This section describes a search for the share of Sb replaced by P that brings the density of Al2InBSb4 (Pmm2) to 3.940 g/cm³, within a tolerance of 0.090 g/cm³. All runs used PBEsol in VASP 6.6.1. Runs could be performed only at 0, 25, 50, 75 and 100 %.

At 50 %, the first calculation yields 4.410 g/cm³.
Because the value is too high and one run gives no direction, we made a second run at 25 %. This yields 4.808 g/cm³.
Fitting a straight line to the last two points gives an estimate of about 80 %. The next run is at the nearest available setting, 75 %, and gives 3.914 g/cm³.
That result lies within the tolerance, so the search stops after three runs.